### On locating a prescribed bulk modulus among crystals of space group P3m1 that contain carbon

The following question is considered: which of 9 crystals of space group P3m1 that contain carbon has a bulk modulus of 60 GPa, within 9 GPa? The bulk modulus is obtained with PET-OMAD-S in UPET 0.3.1, one candidate after another. For each candidate, the formation energy has already been calculated. The values are given below.

| candidate | formation energy (eV/atom) |
|---|---|
| HfGeSnC | 0.40 |
| GeSn4C | 0.49 |
| HfTa2Si3C6 | -0.01 |
| NbSiGeC | 0.14 |
| ZrTaWC3 | -0.55 |
| ZrNbWC3 | -0.52 |
| ZrVWC3 | -0.45 |
| Zr2VCN2 | -1.39 |
| SnPb2C | 0.80 |

In earlier results for crystals of space group P3m1 that contain carbon, the bulk modulus mostly falls as the formation energy rises, a higher formation energy going with a lower bulk modulus. This trend guides the selection.

A value of 193 GPa results for HfTa2Si3C6, the first candidate.

To lower the result, a crystal with a higher formation energy is required, and SnPb2C, with 0.80 eV/atom, is selected. It gives 46 GPa.

From a straight line through the two most recent results, a formation energy of about 0.72 eV/atom is expected to meet the target. The next candidate is GeSn4C, whose formation energy of 0.49 eV/atom comes closest, and the result is 54 GPa.

This crystal meets the target of 60 GPa within the tolerance and is thus the one that was sought. The search required three runs.